A target minimum direct gap among crystals of two elements

Which of 11 crystals of two elements has a minimum direct gap of 4.5 eV, within 0.3 eV? The minimum direct gap is calculated for one candidate at a time with HSEsol in the unnamed code. The calculations start from structures that had already been relaxed with PBEsol.

The mean atomic mass of each candidate is already known:

```
candidate        mean atomic mass (u)
GeO2 (P3_221)                      35
Ta2O5 (Pmm2)                       63
Ag2O (Pn-3m)                       77
Si3N4 (Fd-3m)                      20
NbN (I4_1md)                       53
SiO2 (Pbcn)                        20
HgS (P6_3/mmc)                    116
RuO2 (fluorite)                    44
TiO2 (I4_1/amd)                    27
TiO2 (P2_1/c)                      27
CaF2 (fluorite)                    26
```

In earlier results on crystals of two elements, the minimum direct gap was mostly smaller for those with a higher mean atomic mass. This trend guides the choice. The first candidate is TiO2 (P2_1/c), with a minimum direct gap of 3.8 eV. To raise the value, the next choice has a lower mean atomic mass: Si3N4, with 20 u, giving 4.7 eV. This crystal is the one that was looked for, so the search ends after two runs.